We want the pressure at which SrIBr (P4/nmm) has a lattice parameter a of 5.474 Å, with a tolerance of 0.005 Å. Each run is a PBE calculation in VASP. For this question, the set of allowed settings is fixed: 0, 0.5, 1 and 1.5 GPa.

Run 1 is at 0 GPa and gives 5.506 Å. At this point the result is too high. It is known that pressure usually shortens the lattice parameters. Applying this, the next setting is 1 GPa, and the run gives 5.438 Å. A linear estimate from the last two runs puts the target near 0.47 GPa. We use the closest available setting, 0.5 GPa. It gives 5.471 Å. The value is close enough to the target of 5.474 Å, so no further run is needed.